This section finds, by PBEsol calculations in VASP 6.6.1, the biaxial strain in the (001) plane at which the minimum direct gap of GaP (zinc blende) comes within 0.02 eV of 1.56 eV. Calculations are available only at -0.8, 0, +0.8 and +1.6 %.

The search begins at 0 % with a result of 1.82 eV.

Too high, and with a single point the direction is undetermined. A second run at -0.8 % yields 1.86 eV.

The last step moved the value away from the target. The next run is therefore on the other side, at +0.8 %, and gives 1.69 eV.

The straight line through the previous two results meets the target at roughly +2.02 %, so the next run is at +1.6 %, the closest setting available. It gives 1.56 eV.

This satisfies the tolerance for the target value 1.56 eV, and the search ends after four runs.